Which of 11 crystals of space group R3m has a mean nearest-neighbour distance of 2.39 Å within 0.03 Å? Mean nearest-neighbour distance is calculated one candidate at a time with rev-vdW-DF2 in VASP.

Candidates and their known mean atomic mass:

\begin{tabular}{lr}
\hline
candidate & mean atomic mass (u) \\
\hline
Bi2SO2 & 96.4 \\
SrSnS3 & 60.5 \\
FeSnS3 & 54.1 \\
CdPbSe2 & 119.4 \\
HfSi3SnC3 & 52.2 \\
AlGaPN & 35.4 \\
GaB3As2N2 & 35.0 \\
WTeSe & 130.1 \\
NbC & 52.5 \\
GaBiSb2Te6 & 128.8 \\
SiGeSn2 & 84.5 \\
\hline
\end{tabular}

Earlier results for crystals of space group R3m show that a higher mean atomic mass mostly goes with a larger mean nearest-neighbour distance. This guides the choice of candidates. The first candidate, CdPbSe2, gives 2.72 Å. Above the target, so a lower mean atomic mass is tried next. SiGeSn2, at 84.5 u, gives 2.54 Å. A straight line through the last two results gives a mean atomic mass of about 55.4 u. The nearest candidate left, FeSnS3 with 54.1 u, gives 2.41 Å. The search ends with FeSnS3 at 2.41 Å, meeting 2.39 Å after three runs.